The electron affinity of LiGaSe2 (R3m) is to be brought to 4.648 eV, within 0.060 eV, by adjusting the thickness of a film with (11-20) faces. All runs use PBE in VASP. Results can be obtained at 4.1, 8.1, 12.2 and 16.2 Å. Intermediate or additional settings are not available.

Starting at 4.1 Å, the value obtained is 3.687 eV. An extreme setting was used for the first run, and the resulting value fell short of the target. The remaining settings all lie on one side of it. Of these, 8.1 Å came next and gave 4.406 eV. The last step went in the right direction but not far enough, so 12.2 Å is tried next. It gives 4.635 eV. This lies within the tolerance, and the search ends here.